The question is which of 8 crystals of space group P-3m1 has a band gap of 0.90 eV, within 0.04 eV. The band gap is calculated with PBEsol in Quantum ESPRESSO, for one candidate at a time. The crystal structures had been relaxed with rev-vdW-DF2 before these calculations.

The mean atomic mass is already known for all candidates. It is given in the table below.

| candidate | mean atomic mass (u) |
|---|---|
| GeSb4S4 | 76 |
| GeSb4Se4 | 97 |
| Sc2Ge2S5 | 44 |
| GeSb4Te4 | 119 |
| Sc2Ge2O5 | 35 |
| Sc2Ge2Se5 | 70 |
| CdH2O2 | 29 |
| Ga2Cd2O5 | 49 |

Earlier work on crystals of space group P-3m1 gives a rule. A higher mean atomic mass mostly means a smaller band gap. The search follows this rule. The first candidate is GeSb4Se4. Its band gap comes out as 0.00 eV. Since this is too low, Ga2Cd2O5 is chosen next. Its mean atomic mass, 49 u, is lower. It gives 0.68 eV. A straight line through the last two results puts the target at a mean atomic mass of about 33 u. Of the candidates left, Sc2Ge2O5 comes nearest, at 35 u. It gives 0.92 eV. This crystal fits. Three runs were made in all.